The aim was to find the share of Te replaced by S that brings the band gap of MgTe (rock salt) to 2.781 eV, within a tolerance of 0.100 eV, on the basis of PBEsol calculations carried out in ABINIT. Runs can be carried out only at 0, 25, 50, 75 and 100 %, with no intermediate settings.

We began at 50 %, which yields 0.916 eV. With the value below the target and only one point available, we added a run at 100 %, which yields 2.730 eV. With this result inside the tolerance, the search stops, having taken two runs in total.